This search determined the strain along [001] under uniaxial stress at which the uniaxial stress of CsPbF3 (cubic perovskite) equalled -1.387 GPa within 0.100 GPa, using PBEsol in VASP 6.6.1. The available settings were limited to -1.5, -0.75, +0.75 and +1.5 %, and no runs were made at other values.

The first run, at -0.75 %, gave -0.692 GPa. -1.5 % was tried next and gave -1.445 GPa. It had been chosen because the value was too high and because more stretching needs more tensile stress. With this value inside the tolerance, the search was complete after two runs. By interpolation between the runs, a result of exactly -1.387 GPa would correspond to about -1.442 %.